# Finding the pressure that gives ZrCo2Si2 (I4/mmm) the wanted lattice parameter c

For ZrCo2Si2 (I4/mmm), we search for the pressure that gives a lattice parameter c of 9.517 Å, with a tolerance of 0.010 Å. The calculations use LDA in GPAW. Runs can only be done at the following settings: 0, 5, 10, 15 and 20 GPa.

Our starting point is 15 GPa, with a result of 9.331 Å. We know that pressure usually shortens the lattice parameters. With the current value too low, that points towards 10 GPa, and the run there gives 9.385 Å. Fitting a straight line to the last two points gives about -2.2 GPa. The closest setting we can use is 0 GPa, with a result of 9.510 Å. That falls within the tolerance, so the search is finished.